The target is a lattice parameter c of 8.20 Å ± 0.02 Å for WSi2 (I4/mmm). The share of Si replaced by Ge is varied and each setting is evaluated with PET-OMAD-S in UPET. Calculations are available only at the following settings: 0, 25, 50, 75 and 100 %.

Starting at 50 %, the calculation returns 8.00 Å. This is below the target. A second run at 0 % establishes the direction and gives 7.82 Å. Since the previous step increased the deviation, the next setting is 75 %, on the other side, with 8.09 Å. The last step moved toward the target but not far enough. The next run, at 100 %, gives 8.19 Å. The target of 8.20 Å is thus reached within tolerance after four runs.

The table below lists every run in the sequence in which it was carried out.

```json
[
  {"share replaced (%)": 50, "c (Å)": 8.00},
  {"share replaced (%)": 0, "c (Å)": 7.82},
  {"share replaced (%)": 75, "c (Å)": 8.09},
  {"share replaced (%)": 100, "c (Å)": 8.19}
]
```